The question here is at which biaxial strain in the (001) plane the volume per atom of SrPd2Sb2 (I4/mmm) reaches 23.005 Å³, within 0.020 Å³. We answer it with PBEsol calculations in VASP 6.6.1. The available settings are limited to -0.75, 0, +0.75 and +1.5 %.

At 0 %, the first calculation yields 23.174 Å³. Our current value is too high, and stretching a crystal usually gives it more volume. The search therefore moves to −0.75 %, which gives 23.015 Å³. That is within the tolerance, so the search ends here.